The question is at which strain along [010] under uniaxial stress the transverse strain of TaNbCN (Pmm2) reaches 0.27 %, within 0.04 %. Calculations with PET-OMat-S in UPET 0.3.1 answer it. Only the settings -2, -1, +1 and +2 % are available for runs.

Run one is at -2 %. It gives 0.38 %. It is known that a crystal that is stretched in one direction usually shrinks across it. The value reached so far is too high. The next run therefore uses +1 %. Its result is -0.19 %. A straight line through the last two runs reaches the target at about -1.4 %. The nearest available setting is -1 %. It gives 0.19 %. The settings -2 % and -1 % are neighbours among those available. The target of 0.27 % lies between their results. Neither result is within the tolerance. The closer of the two is -1 %, with 0.19 %. A straight line between the two results reaches the target at about -1.4 %.